Our question concerns RbN3 (P4/mmm): what biaxial strain in the (100) plane brings its density to 2.625 g/cm³, give or take 0.010 g/cm³? To find out, we run r2SCAN calculations in VASP. Keep in mind that runs are available only at -1.5, 0, +1.5 and +3 %, so the answer has to be one of these values.

As a starting point we take -1.5 %, and the result is 2.771 g/cm³. Since the value is too high and stretching a crystal usually lowers its density, there is no need to test settings on the other side. The next run, at +1.5 %, produces 2.660 g/cm³. If we draw a straight line through the two most recent results, it meets the target near +2.4 %. We therefore run at +3 %, the closest setting we can use, and get 2.601 g/cm³. The search ends without a match. The neighbouring settings +1.5 % and +3 % give results on either side of the target of 2.625 g/cm³, but neither falls within the tolerance. The closer of the two is +3 %, with 2.601 g/cm³, and a straight line between the two results would reach the target at about +2.4 %.